Using r2SCAN in VASP, I search for the pressure that gives Cu2HgSiS4 (I-42m) a volume per atom of 18.77 Å³, with a tolerance of 0.08 Å³. The available settings are 0, 2, 4, 6 and 8 GPa. I cannot run the calculation at any other value.

I start at 0 GPa, which gives 19.20 Å³. At this point the result was too high. It is known that pressure lowers the volume per atom, so the next run used 4 GPa and gave 18.37 Å³. Drawing a straight line through the last two points, I expect the target at about 2.1 GPa. The run at 2 GPa, the nearest setting, gives 18.76 Å³. That is within the tolerance, so the search stops here.